The volume per atom of Ba2TiSnO6 (Fm-3m) depends on the biaxial strain in the (001) plane. Using PET-OMat-S in UPET 0.3.1, we search for the setting that brings it to 14.18 Å³, within 0.02 Å³. Runs are available at -0.8, 0, +0.8 and +1.6 % and at no other settings.

Starting at 0 %, the value comes out as 13.90 Å³. It is known that stretching a crystal usually gives it more volume. With the present value too low, the search therefore continues with +0.8 %, and the result is 14.04 Å³. According to a straight line through the last two points, the target lies at roughly +1.60 %. At +1.6 %, the nearest available setting, the value is 14.19 Å³. This agrees with the target of 14.18 Å³ within the tolerance, which concludes the search after three runs.